Which of 11 crystals of space group Imm2 has a minimum optical phonon frequency of 50.0 cm⁻¹, within 2.0 cm⁻¹? Candidates are calculated one at a time with PBEsol in the unnamed plane-wave code. From earlier runs, the bulk modulus of each candidate is as follows.

```
candidate   bulk modulus (GPa)
AlGaInP3                    79
Al5As2P3                    81
AgSi2P3                     95
TiMo3N2                    287
BeHg2S3                     69
Si2Ge3Sn                    70
Ga5As2P3                    78
MgCdHg3S5                   60
Zn4CdTeSe4                  59
ZnCdHgSe3                   56
In5As2P3                    62
```

Previous data on crystals of space group Imm2 link a higher bulk modulus to a higher minimum optical phonon frequency in most cases, and that steers which candidate comes next.

TiMo3N2 is calculated first and gives 153.1 cm⁻¹. Too high. Next is AgSi2P3, which has a lower bulk modulus (95 GPa), giving 50.6 cm⁻¹. Close enough to 50.0 cm⁻¹. This crystal is the one, found after two runs.